A density of 4.34 g/cm³, within 0.01 g/cm³, was sought for AlInAsP (Pmm2) by varying the pressure. All runs were performed with PBEsol in GPAW 26.7.0. The settings available for the runs are limited to 0, 0.5, 1 and 2 GPa.

The calculation at 0.5 GPa, the first of the series, gave 4.31 g/cm³.
The result up to this point was too low. This, together with the fact that pressure raises the density, led to 1 GPa being calculated next, and 4.34 g/cm³ was obtained.
This lies within the tolerance, and the search was ended after two runs.